Here I looked for the biaxial strain in the (100) plane that gives BaSrF4 (P4/mmm) a minimum direct gap of 6.608 eV, allowing a deviation of 0.008 eV. All runs used PBE in VASP 6.6.1. One thing to be aware of is that the setting cannot be varied freely. Runs are possible at -1, 0, +1 and +2 % and at no other values.

I started at 0 %, which gives 6.673 eV.

Too high so far. To see which way the value moves, a second run was made at -1 %, with the result 6.692 eV.

Moving this way made things worse. Going back to the other side, at +1 %, gives 6.608 eV.

The run at +1 % gives 6.608 eV, which is within the tolerance. That makes three runs altogether.